Which pressure gives TaSbCl (P3m1) a lattice parameter a of 3.0794 Å, to within 0.0040 Å? This is determined by calculations with PBE+D3(BJ) in VASP. Calculations are limited to 0, 2, 4, 6 and 8 GPa.

The first run, at 6 GPa, gives 3.0922 Å.

Pressure usually shortens the lattice parameters. With the value too high, 8 GPa is the next setting, and it yields 3.0768 Å.

This matches the target within tolerance. Two runs in total.